Finding the strain along [110] under uniaxial stress that gives Cs4SnS4 (P-43m) a chosen volume per atom

At what strain along [110] under uniaxial stress does the volume per atom of Cs4SnS4 (P-43m) come to 40.26 Å³, give or take 0.02 Å³? This search answers the question with PBE calculations run in GPAW 26.7.0. Runs are available at -0.75, 0, +0.75 and +1.5 % and at no other settings.

We begin at 0 % and obtain 40.14 Å³. The value obtained so far is too low. Since stretching a crystal usually gives it more volume, the next run uses +1.5 %, which gives 40.38 Å³.

Fitting a straight line through the last two runs, we expect the target near +0.75 %. The closest setting available is +0.75 %, and there the result is 40.26 Å³. That meets the target: at +0.75 % the result is 40.26 Å³, found after three runs.